# Volume per atom of TiSiN2O (Cc) as a function of biaxial strain in the (001) plane

Calculations with PBEsol in the unnamed plane-wave code are used to identify the biaxial strain in the (001) plane that brings the volume per atom of TiSiN2O (Cc) to 14.11 Å³, within 0.03 Å³. For this purpose, computations are limited to the values -1.2, 0, +1.2 and +2.4 %.

An initial calculation at +2.4 % yields 14.45 Å³. It is known that stretching a crystal usually gives it more volume. As the value at this stage is too high, the search proceeds to 0 %, which gives 14.09 Å³. The value falls within the accepted tolerance, which brings the search to an end after two runs.